Crystals of space group C222: selection by formation energy

This section searches 14 crystals of space group C222 for a crystal with a formation energy of -2.4583 eV/atom, allowing a deviation of 0.1000 eV/atom. Calculations with PBEsol in VASP 6.6.1 are carried out for one candidate after another. Earlier calculations give the mean nearest-neighbour distance of each candidate, as listed in the following table.

| candidate | mean nearest-neighbour distance (Å) |
|---|---|
| Cr2WSi6 | 2.463 |
| Hf3TiO8 | 1.999 |
| Ti3Al4Co3Cu2 | 2.508 |
| Ti4GeSnO12 | 1.792 |
| Al8NiAgIr2 | 2.533 |
| Hf3SnO8 | 2.047 |
| Zr3HfSi4Ge4 | 2.675 |
| Ga4B2SbAsP4 | 2.240 |
| Sc2GeSnSb2S8 | 2.586 |
| NiPdSn8 | 2.705 |
| ZrHfTiSnO8 | 2.009 |
| Zr2HfSiO8 | 1.913 |
| Si11Sn | 2.491 |
| HfV3Si4Ge4 | 2.525 |

In earlier results for crystals of space group C222, those with a larger mean nearest-neighbour distance mostly had a higher formation energy. The search relies on this trend when choosing candidates.

The search begins with Ga4B2SbAsP4, and the calculation gives -0.0575 eV/atom. Because the last result is too high, the search moves to a crystal with a smaller mean nearest-neighbour distance, namely Ti4GeSnO12 (1.792 Å). The result is -2.5273 eV/atom. That result is within the tolerance, so this is the crystal that was sought.